**Search among crystals that contain ruthenium for a crystal with a prescribed net spin moment per atom**

The aim was to identify, among 11 crystals that contain ruthenium, a crystal whose net spin moment per atom equals 2.059 μB to within 0.010 μB. Calculations at the r2SCAN level were run with VASP 6.6.1 for one candidate at a time.

For each candidate, the density of states near the Fermi level was determined in earlier calculations. These values are listed in the following table.

\begin{tabular}{lrr}
\hline
candidate & structure & DOS within 0.2 eV of the Fermi level (states/eV per atom) \\
\hline
AlCoCuRu & P4mm & 0.74 \\
Ba2TaRuO6 & P4/mmm & 0.20 \\
MnRuSn4 & I422 & 0.43 \\
AlCoAgRu & F-43m & 0.65 \\
V2IrRuO6 & R3 & 0.50 \\
CoRu & CsCl type & 0.76 \\
Hf2Ru3N5 & I4/mmm & 0.41 \\
SrCaRu2O6 & Imm2 & 0.28 \\
CoRuSiGe & Pmn2\_1 & 0.45 \\
Sr2CaRuO6 & I4/m & 0.31 \\
LiLaRu2O6 & Imm2 & 0.33 \\
\hline
\end{tabular}

Among crystals that contain ruthenium, a higher density of states near the Fermi level has mostly been found together with a larger net spin moment per atom in earlier results. The choice of the next candidate is guided by this.

The calculations began with Ba2TaRuO6, whose net spin moment per atom came out as 0.110 μB. Since the last result was too low, a candidate with a higher density of states near the Fermi level was taken. For CoRu (0.76 states/eV per atom), 2.059 μB was obtained. This crystal meets the tolerance and is recorded as the result of the search, which required two runs.